### Selection from crystals of space group I-4m2 by mean nearest-neighbour distance

For 13 crystals of space group I-4m2, the aim was to find one with a mean nearest-neighbour distance of 1.9917 Å, within 0.0300 Å. The mean nearest-neighbour distance was obtained one candidate at a time, with r2SCAN in VASP 6.6.1.

For each candidate, the mean atomic mass, which was known beforehand, is given in the following table.

| candidate | mean atomic mass (u) |
|---|---|
| Al3Ga2In2As7 | 69.6 |
| In5SbP4 | 82.0 |
| AlIn2As2P | 72.9 |
| Si4SnC5 | 29.1 |
| In3As2N | 84.7 |
| TiNbO4 | 34.1 |
| TiVO4 | 27.1 |
| TiTaO4 | 48.8 |
| GaIn2As2N | 77.2 |
| Ge2SnPb2C | 115.1 |
| Zn2CdSeS2 | 64.4 |
| Al3Ga2Sb5 | 82.9 |
| Zn2Cd3Te4Se | 105.7 |

The candidates were chosen with the help of earlier results for crystals of space group I-4m2, in which a higher mean atomic mass mostly goes together with a larger mean nearest-neighbour distance.

The search was started with Si4SnC5, which gave 1.9236 Å. Too low a result was obtained, and the next candidate, TiTaO4, was picked for its higher mean atomic mass of 48.8 u. Its result is 1.9925 Å. With this value the target of 1.9917 Å is reached within the tolerance, and this crystal was taken as the answer after two runs.